Finding the strain along [010] under uniaxial stress at which KHf2BiO6 (Pmm2) reaches a target minimum direct gap

For KHf2BiO6 (Pmm2), the strain along [010] under uniaxial stress is varied until the minimum direct gap comes to 4.852 eV, within 0.010 eV. The calculations use HSE06@PBE in GPAW. Geometries were taken from a prior relaxation with r2SCAN. The available settings are -3, -1.5, 0, +1.5 and +3 %, and runs at any other setting are not possible.

The first run, at 0 %, gives 4.910 eV. This is above the target. One run does not show which way to go, so a second run is made at +3 %. It gives 4.786 eV.

From the last two runs, a linear estimate gives roughly +1.4 %. The closest setting that can be used is +1.5 %. It yields 4.847 eV. That meets the target of 4.852 eV. Search complete.